### Target lattice parameter a among crystals of space group Fm-3m that contain oxygen

Which of 15 crystals of space group Fm-3m that contain oxygen has a lattice parameter a of 8.2075 Å, within 0.0400 Å? The lattice parameter a is calculated with PBEsol in GPAW, one candidate at a time. Known values of mean atomic mass for all candidates are given below.

| candidate | mean atomic mass (u) |
|---|---|
| RbW2O6 | 61.0 |
| LaScAl2O6 | 33.4 |
| Ba2MgWO6 | 57.9 |
| WTeO6 | 50.9 |
| Ba3WO6 | 69.2 |
| Sr2TiSnO6 | 43.8 |
| Sr2FeWO6 | 51.1 |
| ScTaPb2O6 | 73.6 |
| Sr2TaInO6 | 56.7 |
| ScTaSn2O6 | 55.9 |
| Sr2CuWO6 | 51.9 |
| Sr2ScReO6 | 50.2 |
| Ba2IrBiO6 | 77.2 |
| ScTaGe2O6 | 46.7 |
| Ba2CaIrO6 | 60.3 |

In earlier results for crystals of space group Fm-3m that contain oxygen, the lattice parameter a is mostly larger when the mean atomic mass is higher. This relation is used to select the next candidate.

The search starts with WTeO6, which gives 7.5559 Å.

This is below the target, so the next candidate has a higher mean atomic mass: Ba3WO6, with a mean atomic mass of 69.2 u. It gives 8.8294 Å.

From a straight line through the last two results, the target corresponds to a mean atomic mass of about 60.3 u. The nearest candidate left is Ba2CaIrO6, with 60.3 u. It gives 8.3238 Å.

A straight line through the last two results puts the target at a mean atomic mass of about 58.3 u. Of the remaining candidates, Ba2MgWO6 comes nearest (57.9 u) and gives 8.0884 Å.

The search ends without a match. From the results so far and the rule that guided the search, the wanted crystal should have a mean atomic mass between 57.9 u and 60.3 u, but none of the untried candidates lies in that interval. The closest result was that of Ba2CaIrO6, at 8.3238 Å.